We look for the pressure at which the minimum direct gap of BN (P6_3/mmc) reaches 4.83 eV, within 0.01 eV, using MS-B86bl in VASP. Prior to these calculations, each structure was relaxed using r2SCAN+rVV10. Runs can only be done at 0, 2, 4 and 8 GPa.

The first run, at 0 GPa, gives 5.04 eV.

Since the opening run used a limiting setting and its value was too high, only one side is left to try. Running 2 GPa next gives 4.91 eV.

Linearly, the last two runs point to about 3.2 GPa. Running at 4 GPa, the nearest available, yields 4.83 eV.

Since this falls within the tolerance, no further run is needed.